Setting the electron affinity of BeO (P4_2/mnm) by varying the thickness of a film with (001) faces

Calculations with r2SCAN in VASP are used to find the thickness of a film with (001) faces at which BeO (P4_2/mnm) has an electron affinity of 1.14 eV, to within 0.01 eV. Calculations are available for 5.4, 8.1, 10.8 and 13.4 Å only.

At 10.8 Å, the first run yields 1.09 eV. Too low a value is obtained, so a second run is made at 5.4 Å to establish the direction. The result is 1.29 eV. The target is enclosed by the runs at 5.4 Å and 10.8 Å. The setting 8.1 Å, between them, is therefore tried, giving 1.14 eV. This is within the tolerance, and the search is ended.